The Poisson's ratio of ZnO (zinc blende) as a function of strain along [111] under uniaxial stress

Using PBEsol in Quantum ESPRESSO, I searched for the strain along [111] under uniaxial stress that brings the Poisson's ratio of ZnO (zinc blende) to 0.3832, within 0.0005. The settings are limited to -4.5, -3, -1.5 and 0 %, so any run has to use one of them.

I began with a run at 0 % and got 0.3785. My first run used a setting at one end of the available range, and its value was already too low. That left only the settings on one side, so I ran -1.5 % next, which gave 0.3829. Since this lies within the tolerance, no further runs were needed. The search took two runs in total.